A target volume per atom among crystals of two elements

We search 11 crystals of two elements for a volume per atom of 30.191 Å³ within 0.800 Å³, calculating each candidate separately with rev-vdW-DF2 in VASP. The mean atomic mass is available in advance for every candidate and appears in the table below.

| candidate | structure | mean atomic mass (u) |
|---|---|---|
| InP | zinc blende | 72.9 |
| GaTe | P-6m2 | 98.7 |
| InSe | C2/m | 96.9 |
| WSe3 | P4/mbm | 105.2 |
| Si5O6 | P2_1/c | 21.5 |
| MoN | P6_3/mmc | 55.0 |
| VO4 | C2/c | 23.0 |
| WO3 | P4/nmm | 58.0 |
| HgCl2 | fluorite | 90.5 |
| GeSe | rock salt | 75.8 |
| AlSe | P6_3/mmc | 53.0 |

This trend holds for crystals of two elements in earlier results: as the mean atomic mass gets higher, the volume per atom mostly gets larger. It guides which candidate comes next.

The search begins with WO3, which gives 14.146 Å³. Since the value is too low, we move to a higher mean atomic mass and calculate WSe3 (105.2 u), which yields 34.811 Å³. A linear estimate from the last two results places the target near a mean atomic mass of 94.6 u. The closest remaining candidate is InSe, at 96.9 u, which yields 26.704 Å³. The last two results, joined by a straight line, point to a mean atomic mass of about 100.5 u. Of the candidates left, GaTe lies closest with 98.7 u. It gives 30.657 Å³. With this result inside the tolerance, the search is complete.